A screen of crystals that contain niobium for a chosen formation energy

Goal: a formation energy of −0.967 eV/atom, within 0.030 eV/atom. Candidates: 12 crystals that contain niobium. Method: PBE+D3(BJ) in VASP, one candidate per run.

Here is the volume per atom for each candidate, taken from earlier calculations.

```
candidate,volume per atom (Å³)
TaNbW2Se4S4 (Pm),19.2
Nb2Mo2Te3Se5 (Pm),22.1
Ta3NbSe4S4 (P3m1),20.1
NbVSn2Te8 (P2/m),27.9
Nb2Bi2Te3Se5 (Pm),27.7
LuNbS6 (Pm),19.6
NbPtTe2Se2 (P3m1),22.8
NbW3Se5S3 (Pm),19.2
Nb2Se3S (P-6m2),20.6
NbSn2SeS5 (P3m1),21.6
NbMo3SeS7 (P3m1),17.9
TaNbS4 (P-6m2),18.8
```

In crystals that contain niobium, volume per atom and formation energy mostly rise together: a larger volume per atom goes with a higher formation energy. Earlier results show this, and we use it here.

We start with Nb2Bi2Te3Se5. The result is −0.365 eV/atom.

Above the target. Next candidate: NbSn2SeS5, with a smaller volume per atom of 21.6 Å³. Result: −0.645 eV/atom.

Too high. We move to a smaller volume per atom and pick NbMo3SeS7, whose volume per atom is 17.9 Å³. This gives −0.993 eV/atom.

That matches the target. The search stops here.